Goal: an effective hole mass of 2.15 mₑ, within 0.08 mₑ, among 8 crystals of space group Cm. The effective hole mass comes from AM05 calculations in VASP 6.6.1, one candidate at a time. Before these calculations, all structures were relaxed with PBE. Earlier calculations provide the band gap for all candidates, listed here.

| candidate | band gap (eV) |
|---|---|
| Al2GaAs2P | 1.43 |
| AlGa2As3 | 0.48 |
| TaNbO5 | 2.23 |
| Ge5SnTe4Se2 | 0.41 |
| AlB5P6 | 0.89 |
| AlIn5P6 | 0.82 |
| Al2Ga2InAs5 | 0.53 |
| TaVO5 | 1.59 |

For crystals of space group Cm, earlier results suggest that a larger band gap mostly goes with a larger effective hole mass, and the choice of candidates follows this. The calculation for AlGa2As3, the first candidate, gives 0.09 mₑ. That is too low, so the next candidate should have a larger band gap: TaVO5, with 1.59 eV. It gives 2.21 mₑ. This is the crystal that was looked for, so the search ends here.